# PtRu5 (Pmmn): setting density by biaxial strain in the (001) plane

Goal: find the biaxial strain in the (001) plane at which the density of PtRu5 (Pmmn) reaches 13.560 g/cm³, within 0.030 g/cm³. Calculations with MACE-MPA-0 in MACE. Only -0.75, 0, +0.75 and +1.5 % are open for calculation.

Starting at 0 %: 13.781 g/cm³. Current result: too high. Because stretching a crystal usually lowers its density, +0.75 % is the setting to try next. The run gives 13.639 g/cm³.

Straight-line estimate: +1.17 %. Next run at +1.5 %, the nearest available, returns 13.499 g/cm³. +0.75 % and +1.5 % are adjacent settings whose results enclose 13.560 g/cm³. Neither is within tolerance, so the search stops without a match. +1.5 % is nearer, at 13.499 g/cm³. By linear interpolation the target would be reached at about +1.17 %.